**Screening crystals of space group P-3m1 for a target formation energy**

Task: among 8 crystals of space group P-3m1, find one with a formation energy of -0.4519 eV/atom, within 0.0700 eV/atom. Method: LDA. Program: VASP. One candidate per run. Earlier calculations give the volume per atom of each candidate. The table lists them.

```
candidate,volume per atom (Å³)
CaZn2Sb2,23.947
ZrNbC2,11.754
Zr2TiN3,10.797
Zr2HfSe6,22.143
Zr2HfS6,17.995
Tl2PdSi2,20.990
Zr2HfO6,10.526
TaV5Si2C4,10.556
```

The choice uses a trend seen before in crystals of space group P-3m1. Crystals of this kind with a larger volume per atom mostly have a higher formation energy.

The first candidate, TaV5Si2C4, gives -0.5917 eV/atom. This is too low. The next choice is Zr2TiN3, whose volume per atom is larger, at 10.797 Å³. It gives -2.1471 eV/atom. Zr2TiN3 moved the value away from the target, against the rule of thumb. The volume per atom alone does not decide the result. The search continues. Since the value is too low, we choose Zr2HfS6, which has a larger volume per atom of 17.995 Å³. The calculation yields -1.4941 eV/atom. Below the target. Next candidate: CaZn2Sb2, with a larger volume per atom of 23.947 Å³. Result: -0.4510 eV/atom. It meets the target of -0.4519 eV/atom within the tolerance. The search stops after four runs.